The goal is a volume per atom of 9.66 Å³ for Ru3WO8 (R-3), within 0.01 Å³. We vary the biaxial strain in the (0001) plane and calculate each setting with PET-OMAD-S in UPET. We pick the answer from 0, +0.8, +1.6 and +2.4 %, because those are the only settings we can run.

At 0 %, the first calculation yields 9.57 Å³. So far the result is too low. We know that stretching a crystal usually gives it more volume, so the next run uses +0.8 % and gives 9.66 Å³. With this result inside the tolerance, the search is complete.